Among 11 films with (10-11) faces, the search looks for one whose density of states near the Fermi level comes to 0.41 states/eV per atom, give or take 0.05 states/eV per atom, calculating candidates one by one with PBEsol in the unnamed plane-wave code.

For every candidate, the mean nearest-neighbour distance is known from previous calculations, as the following table shows.

| candidate | crystal structure | film | mean nearest-neighbour distance (Å) |
|---|---|---|---|
| Mg3Au2B10(10-11) | – | 11 Å, Au at the surface | 1.923 |
| Pt4Os(10-11) | R-3m | 9.5 Å | 2.630 |
| VB2(10-11) | P6/mmm | 15.6 Å | 1.885 |
| HfVB4(10-11) | – | 8 Å, Hf at the surface | 1.886 |
| Ni4Pd(10-11) | R-3m | 4.4 Å | 2.363 |
| Zr13Sn2O10(10-11) | – | 12 Å, Sn at the surface | 2.177 |
| MgB2(10-11) | P6/mmm | 6.3 Å | 1.906 |
| Ta6V7(10-11) | R-3m | 4.3 Å | 2.462 |
| Ba2Sr7(10-11) | – | 10 Å, Sr at the surface | 4.001 |
| NbCo6Ge6(10-11) | P6/mmm | 3.7 Å | 2.303 |
| Hf5V2B14(10-11) | – | 15 Å, V at the surface | 1.990 |

Among films with (10-11) faces, the mean nearest-neighbour distance and the density of states near the Fermi level tend to rise together in earlier results, so a larger mean nearest-neighbour distance points to a higher density of states near the Fermi level. This helps decide where to look. To start with, Pt4Os(10-11) is calculated and gives 1.27 states/eV per atom. Since the value is above the target, the search moves to a crystal with a smaller mean nearest-neighbour distance, namely VB2(10-11) (1.885 Å), which gives 0.37 states/eV per atom. With that, the target of 0.41 states/eV per atom is met within the tolerance, and the search has found its crystal after two runs.